The share of Te replaced by Se at which PdTe2 (CdI2 type) reaches a target density of states near the Fermi level

We determine the share of Te replaced by Se at which PdTe2 (CdI2 type) has a density of states near the Fermi level of 0.44 states/eV per atom. The tolerance is 0.01 states/eV per atom. Calculations use PBE as implemented in CP2K 2026.2. Structural relaxation preceded these calculations and used PBEsol. Calculations are available only at 0, 37.5, 50, 87.5 and 100 %.

At 50 %, the first calculation yields 0.42 states/eV per atom. The first value is too low. To learn which way to move, we run at 87.5 %. This gives 0.40 states/eV per atom. A straight line through the last two runs reaches the target near 12 %. The nearest available setting is 0 %. It gives 0.46 states/eV per atom. A linear estimate places the target near 29 %. The closest available setting is 37.5 %. The run gives 0.44 states/eV per atom. It matches 0.44 states/eV per atom within the tolerance. The search ends after four runs.